Which biaxial strain in the (010) plane gives Ti2SiGe (C2/m) a density of 5.48 g/cm³? We accept results within 0.01 g/cm³. The calculations use VASP with PBEsol. The choice is limited to -3.6, -2.4, -1.2 and 0 %. A run at a setting in between is not possible.

Our first calculation is at -2.4 %. It yields 5.62 g/cm³. With the value too high, and knowing that stretching a crystal usually lowers its density, we choose -1.2 %. This run gives 5.55 g/cm³.

The linear estimate from the last two runs is about 0.0 %. The closest setting we can use is 0 %. There the result is 5.48 g/cm³. It is within the tolerance. So three runs were enough to reach the target.